The target is a band gap of 3.878 eV, within 0.100 eV. There are 10 crystals that contain carbon to choose from. Candidates are calculated one by one, using rVV10 in the unnamed code.

The table below shows the formation energy for each candidate. These values come from earlier calculations.

| candidate | structure | formation energy (eV/atom) |
|---|---|---|
| H7C14N2F | P-1 | -0.0840 |
| LiC2N3 | Cmcm | -0.1918 |
| CS2 | Pbcn | 0.1347 |
| ZrSi3Ge2C2 | P3m1 | 0.1604 |
| Sn2C3 | R-3m | 1.0494 |
| Si2GeC3 | P3m1 | 0.4876 |
| C4S3N5 | P-1 | 0.2736 |
| Ta3CN2 | R32 | -0.8747 |
| CdH6C2 | P2_1/c | -0.0530 |
| SeCO | R3m | -0.3938 |

Earlier results for crystals that contain carbon show a trend. Those with a higher formation energy mostly have a smaller band gap. This guides the choice.

Start with Sn2C3. The calculation gives 0.000 eV. That is too low. So the next crystal should have a lower formation energy. The choice is CdH6C2, with a formation energy of -0.0530 eV/atom. It gives 3.465 eV. A linear estimate from the last two results gives a formation energy of about -0.1844 eV/atom. LiC2N3 is nearest among those left. Its formation energy is -0.1918 eV/atom, and it gives 3.812 eV. This crystal meets the target of 3.878 eV. The search is complete.